Calculations with PBEsol, run in GPAW 26.7.0, can tell us at which biaxial strain in the (001) plane the density of GeSn (zinc blende) comes to 5.537 g/cm³, within a tolerance of 0.020 g/cm³. The calculations can only be carried out at a fixed set of settings, namely -3, -1.5, 0, +1.5 and +3 %.

The first run, at -1.5 %, gives 5.666 g/cm³.
It is known that stretching a crystal usually lowers its density. Because the result obtained so far is too high, the next run uses +1.5 %, and it yields 5.487 g/cm³.
If the result changed in a straight line, the target would lie at about +0.7 %. The run at 0 %, the nearest available setting, gives 5.574 g/cm³.
The target of 5.537 g/cm³ falls in the gap between two neighbouring settings, 0 % and +1.5 %. Both results stay outside the tolerance, so no setting qualifies. The best available is 0 %, giving 5.574 g/cm³, while a straight-line estimate between the two points to about +0.6 %.